Searching crystals of three elements for a wanted effective electron mass

Using the unnamed code with r2SCAN, I went through 9 crystals of three elements one at a time to find one with an effective electron mass of 0.32 mₑ, within 0.03 mₑ.

For each candidate, the band gap from earlier calculations is as follows.

```
candidate  structure  band gap (eV)
Zr3HfO8         Amm2           4.70
Si3SnO8         Pmm2           4.34
Tl4Se3S         Fmm2           0.46
MgMnF6         Fm-3m           3.03
ScGa3O6           R3           4.13
Ga2In3P5        Imm2           1.32
Na3CuBr4       P-43m           2.15
AlGa4Sb5       I-4m2           0.63
Hf3Sn3N8         P-6           1.58
```

For crystals of three elements, previous results show the effective electron mass is mostly larger where the band gap is larger. We use this to pick the next candidate.

The first run is for Ga2In3P5: 0.10 mₑ. Too low. Going to a larger band gap, I picked Na3CuBr4 (2.15 eV), which gives 0.36 mₑ. The last two results, joined by a straight line, point to a band gap of about 2.02 eV. Among the candidates left, Hf3Sn3N8 is nearest, with 1.58 eV, and gives 0.32 mₑ. This result fits, so this crystal is the answer and the search ends.